Using r2SCAN in the unnamed plane-wave code, we look for the strain along [001] under uniaxial stress that brings the volume per atom of VPt (Pmma) to 14.22 Å³, within 0.02 Å³. Only the settings 0, +1.5, +3 and +4.5 % are available for runs.

Starting at 0 %, the result is 14.02 Å³. As stretching a crystal usually gives it more volume, and the result so far is too low, +1.5 % is tried next. It yields 14.12 Å³. The linear estimate based on the last two results is about +3.0 %, so the next run is at +3 %, the nearest available setting. It gives 14.23 Å³. The result lies within the tolerance, which ends the search after three runs.